Here we look for the biaxial strain in the (001) plane at which the density of Sr2TiRuO6 (I4/m) equals 5.692 g/cm³, within 0.007 g/cm³, based on PBE calculations in VASP. Runs are available only at the following settings: -0.5, 0, +0.5 and +1 %.

At +1 %, the starting point, the result is 5.600 g/cm³. So far the result is too low. It is known that stretching a crystal usually lowers its density, which points the search toward +0.5 %. That run gives 5.637 g/cm³.

That moved in the right direction, though not far enough. The next run, at −0.5 %, gives 5.709 g/cm³. The target sits between what −0.5 % and +0.5 % give, so the run at 0 % comes next and yields 5.673 g/cm³. The search ends without a match. Settings −0.5 % and 0 % are neighbours, and the target of 5.692 g/cm³ falls between their results, yet both miss the tolerance. The nearer one is −0.5 %, which gives 5.709 g/cm³. Drawing a straight line between the two results puts 5.692 g/cm³ at roughly −0.26 %.

Each run described above appears in the table below, in the order in which it was carried out.

\begin{tabular}{lr}
\hline
strain (\%) & density (g/cm³) \\
\hline
1 & 5.600 \\
0.5 & 5.637 \\
-0.5 & 5.709 \\
0 & 5.673 \\
\hline
\end{tabular}